Which biaxial strain in the (110) plane brings the band gap of SiO2 (I-42d) to 6.729 eV, give or take 0.009 eV? Runs with optB88-vdW in CP2K settle it. The available runs cover -4.5, -3, -1.5 and 0 % and nothing in between.

Starting from -1.5 %, the calculation gives 6.639 eV. The value is below the target. One point gives no direction, so we try -3 % next and get 6.703 eV. Since the last step helped but fell short, the next run is at -4.5 %, further in the same direction. It returns 6.747 eV. The result for -4.5 % and the result for -3 % lie on either side of 6.729 eV, and these two settings are neighbours, so nothing in between is available. Neither value is within the tolerance. The closest is 6.747 eV, obtained with -4.5 %, and a straight line between the two results reaches the target at about -3.9 %.